### Setting pressure for a target lattice parameter c in LuTaO4 (P-4m2)

The question is at which pressure the lattice parameter c of LuTaO4 (P-4m2) reaches 5.251 Å, within 0.006 Å. Calculations with PET-MAD-S 1.6 in UPET 0.3.1 answer it. Runs are available only at the following settings: 0, 3, 6 and 9 GPa.

A first calculation at 0 GPa yields 5.293 Å.

The result up to now is too high. The relevant fact is that pressure usually shortens the lattice parameters. This points toward 6 GPa. At 6 GPa the value is 5.213 Å.

A straight line through the two latest points reaches the target at roughly 3.1 GPa. The setting 3 GPa comes closest. The run there gives 5.251 Å.

This lies within the tolerance, and the search ends.

The runs are summarized below. The rows follow the sequence of calculations.

```
pressure (GPa)  c (Å)
0               5.293
6               5.213
3               5.251
```